### Finding the pressure that gives NaZnHCl2 (Pmmm) the wanted lattice parameter a

For NaZnHCl2 (Pmmm), the task is to tune the pressure until the lattice parameter a is 3.3702 Å to within 0.0200 Å. The calculations were done with PBEsol in VASP 6.6.1. For reference, the setup only allows runs at 0, 5, 10, 15 and 20 GPa.

The first setting tried is 0 GPa, which gives 3.4115 Å. The value so far is too high. Since pressure usually shortens the lattice parameters, the next setting to try is 10 GPa, which gave 3.2466 Å. Between 0 GPa and 10 GPa the value crosses the target, so 5 GPa is next. It comes out at 3.3154 Å. So the search ends without a match. The results for 0 GPa and 5 GPa bracket 3.3702 Å, but both are outside the tolerance. The nearest is 0 GPa at 3.4115 Å, and a linear interpolation suggests the target would be reached at about 2.1 GPa.